**Selecting from crystals that contain magnesium by formation energy**

Among 15 crystals that contain magnesium, we seek one whose formation energy is −1.731 eV/atom, to within 0.090 eV/atom. Runs in VASP with r2SCAN give the formation energy candidate by candidate. Earlier calculations supply the mean nearest-neighbour distances listed here for all candidates.

<table>
<tr><th>candidate</th><th>structure</th><th>mean nearest-neighbour distance (Å)</th></tr>
<tr><td>Mg10AlTl</td><td>C2</td><td>3.0819</td></tr>
<tr><td>MgCd3O4</td><td>P3m1</td><td>2.1109</td></tr>
<tr><td>MgZn6CdO8</td><td>Cm</td><td>1.9827</td></tr>
<tr><td>MgZrNi2Sb2</td><td>R3m</td><td>2.6013</td></tr>
<tr><td>MgZn3Se2S2</td><td>R3m</td><td>2.3865</td></tr>
<tr><td>Mg2SeS</td><td>C2/c</td><td>2.6199</td></tr>
<tr><td>SrMg2</td><td>P6_3/mmc</td><td>3.3459</td></tr>
<tr><td>CsMg4AsN2</td><td>P4/mmm</td><td>2.3996</td></tr>
<tr><td>Mg6TeSeO12</td><td>R-3</td><td>1.9038</td></tr>
<tr><td>Ca2Mg4Bi3P</td><td>P3m1</td><td>2.8668</td></tr>
<tr><td>La2MgInAg4</td><td>P4/mmm</td><td>3.1162</td></tr>
<tr><td>MgAu2GeSe4</td><td>I-42m</td><td>2.4786</td></tr>
<tr><td>Mg2CdPb</td><td>F-43m</td><td>3.1662</td></tr>
<tr><td>MgTiO3</td><td>R3m</td><td>1.8711</td></tr>
<tr><td>LiMg2Ge</td><td>F-43m</td><td>2.8861</td></tr>
</table>

In crystals that contain magnesium, a larger mean nearest-neighbour distance usually comes with a higher formation energy, according to earlier results. The search relies on this. The candidate MgCd3O4 goes first and gives −1.576 eV/atom. That is too high, so the next candidate has a smaller mean nearest-neighbour distance: MgZn6CdO8, at 1.9827 Å. It gives −1.744 eV/atom. The value falls within the tolerance, which makes this the crystal the search looks for.